Among 10 crystals with the bcc structure, the search looks for an elastic constant C11 of 503.6 GPa, within 20.0 GPa. Each candidate is calculated in turn with PBEsol in SIESTA 5.4.2.

For each candidate, the volume per atom from earlier calculations is as follows.

<table>
<tr><th>candidate</th><th>volume per atom (Å³)</th></tr>
<tr><td>Cr</td><td>11.2</td></tr>
<tr><td>Li</td><td>19.8</td></tr>
<tr><td>Mn</td><td>10.4</td></tr>
<tr><td>Zr</td><td>21.9</td></tr>
<tr><td>W</td><td>15.7</td></tr>
<tr><td>Sn</td><td>27.2</td></tr>
<tr><td>In</td><td>26.0</td></tr>
<tr><td>Nb</td><td>17.6</td></tr>
<tr><td>Mo</td><td>15.4</td></tr>
<tr><td>Ta</td><td>17.6</td></tr>
</table>

Among crystals with the bcc structure, a larger volume per atom has mostly gone with a lower elastic constant C11 in earlier results, and the choice follows this. Calculated first, Cr has an elastic constant C11 of 569.0 GPa. The result exceeds the target, so the search moves to a larger volume per atom: Mo (15.4 Å³) yields 496.4 GPa. The match to 503.6 GPa identifies this crystal as the one sought. Two runs were made in all.